10 crystals that contain indium are candidates. Target elastic constant C12: 121 GPa, within 4 GPa. Each is calculated in turn with PBE in the unnamed plane-wave code.

The table gives the mean nearest-neighbour distance of each candidate, taken from earlier calculations.

| candidate | structure | mean nearest-neighbour distance (Å) |
|---|---|---|
| ScInO3 | R3c | 2.091 |
| In4Ag | I4/mmm | 3.174 |
| AlIn3As2P2 | R3m | 2.529 |
| AlIn2Sb2P | P3m1 | 2.649 |
| LiIn2CuS4 | I-4 | 2.391 |
| InBSb2 | P-4m2 | 2.498 |
| Ga2In3N5 | R3m | 2.048 |
| In4SbP3 | P3m1 | 2.616 |
| InBAsP | P-4m2 | 2.273 |
| ScAlIn2N4 | P-42m | 2.018 |

The choice is guided by earlier results for crystals that contain indium: where the mean nearest-neighbour distance is larger, the elastic constant C12 is mostly lower.

First candidate: Ga2In3N5, elastic constant C12 89 GPa.

That is too low, so the next candidate has a smaller mean nearest-neighbour distance: ScAlIn2N4, with 2.018 Å. It gives 119 GPa.

This is the crystal sought, found after two runs.